Finding the strain along [010] under uniaxial stress that gives BiSBr (Pnma) a chosen minimum direct gap

The question is which strain along [010] under uniaxial stress brings the minimum direct gap of BiSBr (Pnma) to 2.680 eV, within 0.007 eV. Calculations with HSE06@PBE in GPAW answer it. These calculations start from structures relaxed with r2SCAN+D3(BJ). The set of possible settings is limited to 0, +1.2, +2.4 and +3.6 %.

Run one is at 0 %. It gives 2.820 eV. The first setting lay at the edge of the range. The resulting value was too high. The search could only continue in one direction. It continued with +1.2 %. The value there is 2.769 eV. A straight line through the last two runs reaches the target near +3.3 %. The nearest available setting is +3.6 %. It gives 2.683 eV. The result lies within the tolerance. No further runs are needed.